## A search of crystals of two elements for a target degree of spin polarisation near the Fermi level

In this example we ask which of 9 crystals of two elements has a degree of spin polarisation near the Fermi level of 49.64 %, within 2.00 %. The degree of spin polarisation near the Fermi level is calculated for one candidate at a time, using TM in VASP.

The following table gives the mean nearest-neighbour distance for every candidate. These values were obtained in earlier calculations.

| candidate | mean nearest-neighbour distance (Å) |
|---|---|
| CoNi (CsCl type) | 2.40 |
| MnSn2 (P4/mmm) | 2.76 |
| Fe2Si (P-3m1) | 2.36 |
| FePd3 (Cu3Au type) | 2.71 |
| Ni3Pt (Cu3Au type) | 2.55 |
| MnCd2 (P4/mmm) | 2.76 |
| MnTe (zinc blende) | 2.72 |
| AlFe3 (Fm-3m) | 2.46 |
| MnAl (CsCl type) | 2.53 |

To choose among the candidates, we can draw on earlier results for crystals of two elements. In these, crystals with a larger mean nearest-neighbour distance mostly have a lower degree of spin polarisation near the Fermi level. A first calculation is made for MnCd2. The result is 40.89 %. Since the value is too low, the next candidate should have a smaller mean nearest-neighbour distance. We take FePd3 (2.71 Å) and find 48.89 %. Its value matches the target of 49.64 % within the tolerance, so this crystal is the one we sought.